This search looks among 10 crystals of space group R3m for one whose mean nearest-neighbour distance equals 2.0678 Å, within 0.0200 Å. Candidates are calculated one after the other with PBEsol in VASP. For all candidates, the mean atomic mass is available before the search begins. The values are as follows.

```
candidate   mean atomic mass (u)
CdSiTeC                     70.0
TlCdSbS                    117.7
Ga3BAs4                     65.0
Mg2Zn3Se4S                  59.3
LuScO3                      53.6
TiTaSiC                     67.2
LiAuI2                     114.4
Si4Ge7Sn3                   69.8
AlFeAs2Se6                  70.6
Pt4TeS7                     94.4
```

Among crystals of space group R3m, a higher mean atomic mass has mostly gone with a larger mean nearest-neighbour distance in earlier results. This trend guides the choice of candidates.

Starting with TiTaSiC, the calculated mean nearest-neighbour distance is 2.2700 Å.

The result is above the target. The search therefore moves to a crystal with a lower mean atomic mass, Mg2Zn3Se4S (59.3 u), which gives 2.4294 Å.

Contrary to the rule of thumb, Mg2Zn3Se4S lies further from the target than the previous candidate. This shows that the mean atomic mass is not the only factor, and the search goes on. Because the value is too high, the search turns to LuScO3, which has a lower mean atomic mass (53.6 u). The calculation gives 2.0701 Å.

This crystal is the one that was looked for, so the search ends here.